At which pressure does the Young's modulus of Cu (fcc) reach 179.08 GPa, within 1.00 GPa? Calculations with PBEsol in VASP answer this. Runs can only be done at 0, 1.5, 3 and 6 GPa. Nothing in between is available.

A first run at 0 GPa gives a value of 157.09 GPa. Run 1 was at an end of the available range. The value was too low. The search continues on the one remaining side. Setting 3 GPa gives 168.00 GPa. A straight line through the two latest runs crosses the target at about 6.0 GPa. The run at 6 GPa, nearest to this, gives 178.83 GPa. This meets the tolerance, which ends the search after three runs.

Below, the runs discussed above are listed in the sequence in which they were performed.

| pressure (GPa) | Young's modulus (GPa) |
|---|---|
| 0 | 157.09 |
| 3 | 168.00 |
| 6 | 178.83 |